**The biaxial strain in the (001) plane required for a target strain normal to the plane of TiRh (P4/mmm)**

Calculations with r2SCAN+rVV10 in VASP 6.6.1 are used to find the biaxial strain in the (001) plane that brings the strain normal to the plane of TiRh (P4/mmm) to −1.29 %, within 0.30 %. Calculations are available only at the following settings: -2, -1, +1 and +2 %.

The first run, at −1 %, gives 1.18 %. The value so far is too high. Since a crystal that is stretched in a plane usually gets thinner across it, the next run uses +1 %, which gives −1.33 %. With this value inside the tolerance, the search is complete after two runs. Between the runs, an interpolated value of exactly −1.29 % lies at about +0.97 %.